Goal: find among 11 crystals that contain nitrogen one with a band gap of 3.25 eV within 0.10 eV. Candidates are calculated one after another using PBE+D2 in Quantum ESPRESSO. The input structures had been relaxed with PBEsol first. Already available for all candidates: the mean atomic mass.

| candidate | mean atomic mass (u) |
|---|---|
| Ga2PN (R3m) | 46.11 |
| Al2GaIn3N6 (Cm) | 46.02 |
| InAlN2 (R3m) | 42.45 |
| Sc4AlN5 (R-3m) | 27.68 |
| ScIn3N4 (Pm-3m) | 55.68 |
| Y2AlInN4 (P3m1) | 46.96 |
| YAlInN3 (C2/m) | 45.45 |
| ScAl3N4 (P-43m) | 22.74 |
| GaAlN2 (R3m) | 31.18 |
| Co8GeN (P-42m) | 55.81 |
| AlBN2 (R3m) | 16.45 |

Known trend for crystals that contain nitrogen: as mean atomic mass rises, band gap mostly falls. The choice of candidates follows this.

The search starts with Al2GaIn3N6, which gives 0.96 eV. That is too low. Next comes a crystal with a lower mean atomic mass: ScAl3N4, at 22.74 u. It gives 3.28 eV. This is the crystal the search was for. The search ends.